For Al2HgTe4 (I-4), the task is to find the share of Al replaced by In at which the volume per atom comes to 31.86 Å³, give or take 0.09 Å³. The runs were done with PBEsol+D3 in SIESTA. One thing to be aware of is that the setting cannot be varied freely. Runs are possible at 0, 25, 50, 75 and 100 % and at no other values.

I started at 0 %, which gives 30.86 Å³.

Starting at an extreme setting has a useful consequence here: the value was too low, so every remaining candidate lies on the same side. The next run used 50 % and returned 31.87 Å³.

That is close enough to 31.86 Å³, so no further runs were needed.